Using PET-OMat-S in UPET, we calculate the elastic constant C12 of 12 crystals that contain lithium one after another until one reaches 71.7 GPa within 5.0 GPa.

Earlier calculations provide the mean nearest-neighbour distance for every candidate, as the following table shows.

```
candidate            mean nearest-neighbour distance (Å)
Li2V3MnO8 (R3m)                                     1.97
LiCdCu6 (P4/mmm)                                    2.57
LiYTe2 (R3m)                                        2.87
Li2NbZnO4 (P-6m2)                                   1.97
LiAlCo4Se8 (F-43m)                                  2.40
LiMgHgPd (F-43m)                                    2.83
LiAg2 (CdI2 type)                                   2.77
Li3SbTe4 (Pm-3m)                                    2.99
Li3VS4 (P-43m)                                      2.28
Li2Co3Ni3C2 (P-4m2)                                 2.01
Li2IBr (R3m)                                        2.60
LiFe3Co3Ge4 (R3m)                                   2.42
```

In earlier results for crystals that contain lithium, the elastic constant C12 is mostly lower where the mean nearest-neighbour distance is larger. This guides which candidate we examine next.

For Li2NbZnO4, the first candidate, we obtain an elastic constant C12 of 128.0 GPa. The value exceeds the target, and we choose LiFe3Co3Ge4, whose mean nearest-neighbour distance is larger at 2.42 Å. It gives 98.9 GPa. The last two results place the target at a mean nearest-neighbour distance of about 2.84 Å on a straight line. Nearest among the remaining crystals is LiMgHgPd (2.83 Å), which gave 69.0 GPa. With this result, the search finds the crystal that matches the target of 71.7 GPa.